The target is a mean nearest-neighbour distance of 2.777 Å, with a tolerance of 0.030 Å, and the candidates are 13 crystals of space group P3m1. Their mean nearest-neighbour distance is calculated one by one with PET-MAD-S 1.6 in UPET.

The table below lists the candidates together with their mean atomic mass, which is already known.

| candidate | mean atomic mass (u) |
|---|---|
| Hg2TeSe | 151.94 |
| NbSi3Ge2C2 | 43.31 |
| NbMoCN | 53.72 |
| ZnCdHgS3 | 79.09 |
| HfSi3Ge2C2 | 54.00 |
| GaIn2Sb2As | 102.97 |
| Al5In3N8 | 36.96 |
| Ga5InAs2N4 | 55.78 |
| GaB2P3 | 30.71 |
| TiAl2Mo | 49.45 |
| Al3CuIrMo3 | 78.07 |
| Cd5HgTe4Se2 | 119.25 |
| HfTa4NbC6 | 88.94 |

Earlier results for crystals of space group P3m1 indicate that a higher mean atomic mass mostly goes together with a larger mean nearest-neighbour distance. The choice of candidates was based on this.

The search begins with GaB2P3, for which the calculation gives 2.024 Å.

The value falls short of the target, and the search therefore moves to a higher mean atomic mass. For Cd5HgTe4Se2, with a mean atomic mass of 119.25 u, the result is 2.750 Å.

With this result the search is complete: this crystal is the one that was looked for, and it took two runs to find it.